The task is to find the share of Te replaced by Se at which PbTe (rock salt) has a volume per atom of 34.7 Å³, allowing a deviation of 0.3 Å³. To do so, we perform calculations with r2SCAN in GPAW. It should be kept in mind that runs are possible at 0, 25, 50, 75 and 100 % and at no other settings.

Our starting point is 50 %, which gives 32.2 Å³. Because the value is too low and one run gives no sense of direction, we make a second run, at 75 %. This gives 30.8 Å³.

A linear estimate from the last two runs places the target near 5 %. The closest setting we can use is 0 %, and there the result is 34.7 Å³. Since this value is close enough to the target of 34.7 Å³, the search is complete. It took three runs.